We want to find, among 10 crystals that contain arsenic, one with an effective hole mass of 0.263 mₑ give or take 0.008 mₑ. Each candidate is calculated in turn using PySCF with LDA. We started from structures that had been relaxed with PBEsol. From earlier calculations, the band gap of every candidate is already known:

| candidate | structure | band gap (eV) |
|---|---|---|
| Ga2AsP | P-4m2 | 0.87 |
| BaLiAs | P6_3/mmc | 0.70 |
| Al2AsP | P-4m2 | 1.28 |
| Al2InAsP2 | P3m1 | 1.34 |
| Cs2AgAsCl6 | Fm-3m | 0.92 |
| LiMgAs | half-Heusler | 1.63 |
| Al3GaSb2As2 | P-4m2 | 0.72 |
| Au6AsPS6 | R3 | 1.28 |
| Al2InAs3 | P3m1 | 0.69 |
| Al5Sb4As | I-4 | 1.26 |

For crystals that contain arsenic, earlier calculations suggest that band gap and effective hole mass tend to rise together. The choice of the next candidate follows this trend.

To begin, we calculate Al5Sb4As and obtain 0.187 mₑ.

We need to go up, so we try Al2InAsP2, whose band gap of 1.34 eV is larger. The calculation gives 0.237 mₑ.

Below target. Going to a larger band gap, we calculate LiMgAs (1.63 eV) and get 0.268 mₑ.

This is the crystal we were looking for, and the search ends here.